I looked for the biaxial strain in the (0001) plane at which the volume per atom of Zr2Ti2VN5 (R-3m) hits 10.718 Å³ (tolerance 0.020 Å³), using SevenNet-0 in SevenNet. Runs are only available at -1.6, -0.8, 0, +0.8 and +1.6 %.

Starting at 0 %: 10.631 Å³. So far the result is too low. Because stretching a crystal usually gives it more volume, the setting moves to +1.6 %, which gives 10.775 Å³. Drawing a straight line through the last two results gives about +0.97 %. At +0.8 %, the closest setting, the result is 10.704 Å³. That is close enough, so the search stops after three runs.

All runs, in the order they were made:

| strain (%) | volume per atom (Å³) |
|---|---|
| 0 | 10.631 |
| 1.6 | 10.775 |
| 0.8 | 10.704 |